Here we search for the share of Ga replaced by Al that brings the lattice parameter a of GaAuTe2 (R3m) to 7.708 Å within 0.002 Å, using PBEsol in GPAW 26.7.0. We can only run the calculation at the following settings: 0, 33.3, 66.7 and 100 %.

We begin with 100 %, which gives 7.726 Å. The first run used a setting at one end of the range, and its value came out too high. That leaves only settings on one side, so the next run uses 33.3 %, which gives 7.705 Å. Between 33.3 % and 100 % the result crosses the target, so we go to 66.7 % and obtain 7.714 Å. Here the search ends without a match. The results for 33.3 % and 66.7 % lie on either side of 7.708 Å, and both are outside the tolerance. The better of the two is 33.3 %, at 7.705 Å. Linear interpolation puts the target at about 44 %.

The table below lists every run described above, in the order in which it was made.

```
share replaced (%)  a (Å)
100                 7.726
33.3                7.705
66.7                7.714
```